**Finding the strain along [100] under uniaxial stress at which Ge3SnPb2 (I-4m2) has the mean nearest-neighbour distance we want**

Take Ge3SnPb2 (I-4m2). We change its strain along [100] under uniaxial stress until the mean nearest-neighbour distance is 2.7052 Å, within 0.0006 Å. The calculations are PBEsol, done in VASP 6.6.1. The catch is that runs exist for 0, +1.5, +3 and +4.5 % and for nothing in between.

Start with 0 %. The value comes out at 2.6973 Å. Right now we are too low. From physics, stretching a crystal usually moves its atoms apart. So the next run should use +1.5 %. That run gives 2.7016 Å. Draw a straight line through the last two runs. It hits the target at about +2.8 %. The nearest setting we can use is +3 %, and it gives 2.7051 Å. That result falls inside the tolerance. The search ends here, with three runs in total.

Below is the full list of runs. Each row is one run, in the order it was made.

| strain (%) | mean nearest-neighbour distance (Å) |
|---|---|
| 0 | 2.6973 |
| 1.5 | 2.7016 |
| 3 | 2.7051 |